## Pressure required for a target lattice parameter c in HfTi4Se10 (P-3m1)

Question: at which pressure does the lattice parameter c of HfTi4Se10 (P-3m1) reach 28.962 Å, within 0.060 Å? The answer is obtained from PBE+D3(BJ) calculations in VASP 6.6.1. Calculations are available only at 0, 1.5, 3, 4.5 and 6 GPa.

Run 1: 0 GPa, result 29.413 Å.

It is known that pressure usually shortens the lattice parameters. As the value so far is too high, the search continued with 1.5 GPa. The result was 28.935 Å. This is within the tolerance of the target, and the search ends.